Finding the pressure that gives HfO2 (fluorite) a chosen minimum direct gap

We want to find the pressure at which HfO2 (fluorite) has a minimum direct gap of 3.92 eV, with a tolerance of 0.01 eV. To do this, we run PBE calculations in VASP 6.6.1 at several settings. Keep in mind that the search is limited to the settings 0, 4, 8 and 12 GPa, because runs can only be carried out at these.

Our first calculation is at 8 GPa. The result is 3.88 eV. That is lower than we want. One run alone does not show which way the setting should change, so a second run follows at 0 GPa, giving 3.80 eV.

Assuming the result changes linearly through the last two runs, the target lies at about 12.0 GPa. Using the nearest possible setting, 12 GPa, we obtain 3.91 eV. That is close enough to the target of 3.92 eV, and no further runs were needed. In total the search took three runs.